For 13 crystals of space group R-3m, the shear modulus is computed candidate by candidate with MACE-MPA-0 in MACE 0.3.16 until one reaches 88.72 GPa within 5.00 GPa. Earlier calculations give the volume per atom of each candidate:

```
candidate   volume per atom (Å³)
Nb3Al                      17.61
LaMgPO                     19.60
Y3AlN4                     13.16
Mn2CdFe4Sn                 13.88
LuCuO2                     14.67
Zr4HfO10                   11.33
Mg4SnO5                    10.91
MgCr4Te8                   27.49
Hf5CN4                     11.79
MgTl2N2                    16.09
Zr3Ta5C8                   11.79
Mg2ZnAu3                   18.75
Hf2InFe4As                 14.37
```

For crystals of space group R-3m, a lower shear modulus is mostly found together with a larger volume per atom, according to earlier results. Candidates are chosen accordingly. Starting with MgCr4Te8, the shear modulus is 14.54 GPa. The result is too low. Next is a crystal with a smaller volume per atom: LaMgPO, with 19.60 Å³. It gives 48.80 GPa. The value falls short of the target. MgTl2N2, whose volume per atom is smaller at 16.09 Å³, is calculated next. It gives 31.64 GPa. MgTl2N2 departs from the assumed trend, so factors other than volume per atom also contribute. The search continues. We are below the target and move to a smaller volume per atom: Zr4HfO10, at 11.33 Å³, yields 85.82 GPa. This is the crystal that was sought, and the search ends.